The following runs, performed with PBEsol+D3 in SIESTA 5.4.2, seek the biaxial strain in the (0001) plane that brings the mean nearest-neighbour distance of InSbSe3 (R3m) to 2.7795 Å, with a tolerance of 0.0010 Å. Calculations are available only at the following settings: -1.5, -0.75, 0, +0.75 and +1.5 %.

The initial setting is +0.75 %, and the corresponding result is 2.7733 Å.

So far the result is too low. It is known that stretching a crystal usually moves its atoms apart. The search therefore moves to +1.5 %, which yields 2.7802 Å. This lies within the tolerance around the target of 2.7795 Å, and the search ends after two runs.